## Locating the biaxial strain in the (0001) plane at which AlSb (wurtzite) attains a target maximum zone-centre phonon frequency without LO shift

The aim is to find the biaxial strain in the (0001) plane that brings the maximum zone-centre phonon frequency without LO shift of AlSb (wurtzite) to 316.0 cm⁻¹ with a tolerance of 0.7 cm⁻¹. Calculations are carried out at the PBE level in VASP. The search is restricted to the discrete settings -2.4, -1.2, 0 and +1.2 %.

An initial run at 0 % yields 311.0 cm⁻¹. As the result lies below the target and the direction of change is not yet known, a second calculation is carried out at +1.2 %. It gives 307.0 cm⁻¹. The last two runs, joined by a straight line, indicate a setting of about -1.5 %. The nearest available choice is -1.2 %, returning 315.5 cm⁻¹. Agreement with 316.0 cm⁻¹ is thus achieved within the tolerance, concluding the search after three runs.